# Screening films with (11-20) faces that contain nitrogen by band gap

Which of 11 films with (11-20) faces that contain nitrogen has a band gap of 2.238 eV, within 0.050 eV? The band gap is calculated for one candidate at a time with PBEsol in VASP.

Earlier calculations give the mean nearest-neighbour distance for each candidate. They are listed below.

| candidate | crystal structure | film | mean nearest-neighbour distance (Å) |
|---|---|---|---|
| AlBPN(11-20) | R3m | 6.3 Å | 1.694 |
| Ga2PN(11-20) | P3m1 | 5.3 Å | 2.002 |
| ZrNbCN(11-20) | R3m | 8.0 Å | 2.120 |
| Al2Ga5In3N10(11-20) | – | 8 Å, Al at the surface | 1.914 |
| TiN(11-20) | WC type | 5.7 Å | 1.985 |
| NbVN2(11-20) | P-6m2 | 7.2 Å | 1.999 |
| TaNbN(11-20) | P3m1 | 7.8 Å | 2.084 |
| InAlN2(11-20) | P3m1 | 5.0 Å | 1.904 |
| MgSnN2(11-20) | P3m1 | 5.1 Å | 2.006 |
| AlB3N4(11-20) | P3m1 | 6.7 Å | 1.545 |
| RuMoN2(11-20) | P6_3/mmc | 4.3 Å | 2.025 |

In films with (11-20) faces that contain nitrogen, mean nearest-neighbour distance and band gap mostly move in opposite directions, according to earlier results. So a larger mean nearest-neighbour distance points to a smaller band gap. This guides the choice. The first candidate is ZrNbCN(11-20). Its band gap comes out at 0.000 eV. The result is below the target, so a crystal with a smaller mean nearest-neighbour distance comes next. This is AlB3N4(11-20), with 1.545 Å. Its result is 2.270 eV. This is the crystal that was sought. The search ends.